Objective: find the biaxial strain in the (100) plane at which the density of Al4W (I4/m) reaches 6.371 g/cm³ within 0.009 g/cm³. Each run is a SevenNet-0 calculation in SevenNet. Runs are available only at the following settings: -2.4, -1.2, 0, +1.2 and +2.4 %.

The first run is made at 0 % and gives 6.355 g/cm³.

The current result is too low. It is known that stretching a crystal usually lowers its density. Accordingly, -1.2 % is chosen next. Result: 6.398 g/cm³. Since the target of 6.371 g/cm³ lies between the results for the adjacent settings -1.2 % and 0 %, and neither is within the tolerance, the search stops here. Best result: 0 %, with 6.355 g/cm³. The straight line joining both results crosses the target at roughly -0.4 %.